The aim is to find, among 12 crystals of three elements, one with a band gap of 3.88 eV, within 0.20 eV. We calculate the band gap for one candidate at a time with PBE0@PBE in GPAW. For the structures, we relied on a prior relaxation with PBEsol.

We already have the mean atomic mass for all candidates, as shown here:

| candidate | structure | mean atomic mass (u) |
|---|---|---|
| Al2InN3 | P-3m1 | 35 |
| Si7SnC8 | P3m1 | 26 |
| Ga3As2P | P6_3mc | 65 |
| CaSO4 | F-43m | 23 |
| K2BrCl | R-3m | 48 |
| Al3InO6 | R3 | 29 |
| Ga5InAs6 | Cm | 76 |
| AlGa2Sb3 | Cm | 89 |
| LiTaS3 | R3c | 57 |
| ZrHf3O8 | P-42m | 63 |
| Ba2SbCl | R-3m | 108 |
| ZnSnO3 | R3c | 46 |

The choice is guided by earlier results for crystals of three elements, where the band gap is mostly smaller when the mean atomic mass is higher.

Starting with LiTaS3, we get 1.94 eV.

Too low. We move to a lower mean atomic mass and try Al2InN3 (35 u), which gives 4.56 eV.

Going by a linear estimate through the last two results, the target needs a mean atomic mass of about 41 u. Next is ZnSnO3, closest at 46 u, which gives 3.78 eV.

That matches the target of 3.88 eV, so the search ends here.